**Biaxial strain in the (0001) plane required for a target minimum direct gap in ZrHf2S6 (R-3)**

The biaxial strain in the (0001) plane that brings the minimum direct gap of ZrHf2S6 (R-3) to 1.552 eV ± 0.004 eV is sought, using PBE in CP2K. Geometries come from an earlier relaxation with PBE+D3(BJ). Permitted settings for the runs are 0, +0.75, +1.5 and +2.25 %. Intermediate values are not available.

A first calculation at 0 % yields 1.492 eV. The opening run at the end of the available range fell short of the target. With one side excluded, +0.75 % is tried next. It gives 1.524 eV.

The last two runs, joined by a straight line, meet the target at roughly +1.41 %. The next run is at +1.5 %: 1.553 eV. With this result inside the tolerance, the search ends. It took three runs.